Which of 13 crystals of space group I2_12_12_1 has a band gap of 1.24 eV, within 0.09 eV? The band gap is calculated with PBEsol in VASP 6.6.1, one candidate at a time.

For each candidate, the formation energy is known from earlier calculations. The table shows these values.

| candidate | formation energy (eV/atom) |
|---|---|
| AlGaBiAs | -0.12 |
| ZnPbSbAs | 0.07 |
| LaZrNO2 | -2.90 |
| Ga3CuAsPTe2 | -0.27 |
| AlBSbP | 0.06 |
| ZnSiSbP | -0.06 |
| BeGeTeC | 0.43 |
| LaGeNO2 | -1.95 |
| InAg5AuSn | -0.06 |
| InAgTeSe | -0.28 |
| MgZnC2N4 | -0.36 |
| LaTiSe2N | -1.46 |
| GeSn2Pb | 0.15 |

The choice is guided by earlier results. For crystals of space group I2_12_12_1, a higher formation energy mostly means a smaller band gap.

First comes LaZrNO2. The calculated band gap is 2.20 eV. Since the result is too high, the next choice is LaTiSe2N, with a higher formation energy of -1.46 eV/atom. The calculation gives 0.00 eV. The last two results, joined by a straight line, suggest a formation energy of about -2.27 eV/atom. Next is LaGeNO2, whose formation energy of -1.95 eV/atom comes nearest. It gives 0.15 eV. The range from -2.90 eV/atom to -1.95 eV/atom is where the wanted formation energy should lie. That range follows from the results so far and the rule that guided the search. It contains no untried candidate. The closest result was 2.20 eV, for LaZrNO2. The search ends here without a match.